At which biaxial strain in the (110) plane does the minimum direct gap of Mg3CdO4 (Pm-3m) come to 4.38 eV, within 0.02 eV? This is answered by HSE06 calculations carried out in VASP. Structures relaxed beforehand with PBEsol were used. Runs are restricted to -1, 0, +1 and +2 %, and no other settings can be used.

A first run is made at -1 %, giving 4.79 eV. The opening run at the outermost setting gave too high a value. The search was accordingly continued on the only side left, with +1 %, for which 4.57 eV was obtained. A straight line through the last two runs reaches the target at about +2.7 %. The nearest available setting is +2 %, which gives 4.39 eV. The target of 4.38 eV is thus met within the tolerance, and the search is concluded after three runs.